## On the strain along [100] under uniaxial stress required for a given volume per atom of ZrTiO4 (Pmn2_1)

This section seeks the strain along [100] under uniaxial stress that brings the volume per atom of ZrTiO4 (Pmn2_1) to 19.322 Å³ within 0.010 Å³, using a series of PBE calculations in Quantum ESPRESSO. The set of settings at which calculations were possible is limited to 0, +1, +2 and +3 %.

The starting point is 0 %, for which the calculation returns 19.262 Å³.

The search has so far produced a value that is too low. As stretching a crystal usually gives it more volume, the next run is made at +2 %, which returns 19.385 Å³.

A straight line through the last two results reaches the target at about +1.0 %. The nearest available setting is +1 %, which gives 19.321 Å³.

This lies within the tolerance around the target of 19.322 Å³, and the search ends after three runs.

The following table gathers the runs described in this section, listed in the order in which they were performed.

```
strain (%)	volume per atom (Å³)
0	19.262
2	19.385
1	19.321
```